Calculations with r2SCAN in GPAW are used to establish the biaxial strain in its plane that gives HfSeS (single layer) an ionisation energy of 6.32 eV, to within 0.01 eV. Calculations are available only at the settings -1, 0, +1 and +2 %.

The first run, at 0 %, gives 6.15 eV. As the result is too low and a single run does not indicate the direction, a second calculation is performed at -1 %, yielding 6.06 eV. A linear estimate from the last two results places the target near +1.9 %. The closest setting available is +2 %, which yields 6.32 eV. The result agrees with the target, 6.32 eV, to within the tolerance. The search is therefore stopped.

All runs are summarised in the following table, in chronological order.

| strain (%) | ionisation energy (eV) |
|---|---|
| 0 | 6.15 |
| -1 | 6.06 |
| 2 | 6.32 |